### Biaxial strain in the (10-10) plane as a handle on the band gap of SiO2 (P6_222)

At which biaxial strain in the (10-10) plane does the band gap of SiO2 (P6_222) come to 5.41 eV, within 0.01 eV? Calculations with PBE in VASP answer this. Runs can only be set up at the following settings: -0.8, 0, +0.8 and +1.6 %.

At 0 %, the first run gives 5.54 eV.

With the result above the target and only one run done, the direction is unclear. A run at +0.8 % gives 5.48 eV.

From a linear estimate based on the last two runs, the target lies near +1.73 %. The closest setting we can use is +1.6 %, giving 5.40 eV.

With this, the result is within the tolerance and we stop after three runs.